Band gap among crystals that contain oxygen

Which of these 8 crystals that contain oxygen reaches a band gap of 3.897 eV? A miss of up to 0.100 eV is allowed. We compute the band gap of one candidate after another, using PBEsol in the unnamed plane-wave code.

We start from known values. Earlier calculations give the formation energy listed here for each candidate.

```
candidate	formation energy (eV/atom)
ScGaO3 (R32)	-2.72
Y2Si2O7 (C2/m)	-3.31
Mg2Pd3O8 (P6_3mc)	-1.17
KLaHfO4 (P4/nmm)	-3.13
Ge2CO6 (C222)	-1.30
SrTiAl2O6 (I-42m)	-2.90
Li2BiSbO6 (R3)	-1.48
In3Ag5O4 (C2/m)	-0.29
```

Earlier results for crystals that contain oxygen show a pattern. Those with a higher formation energy mostly have a smaller band gap. This guides our choice.

Y2Si2O7 comes first. Its band gap is 4.837 eV. A higher formation energy should bring the value down. So we try ScGaO3, at -2.72 eV/atom. The result is 3.879 eV. This crystal meets the target of 3.897 eV. The search is complete.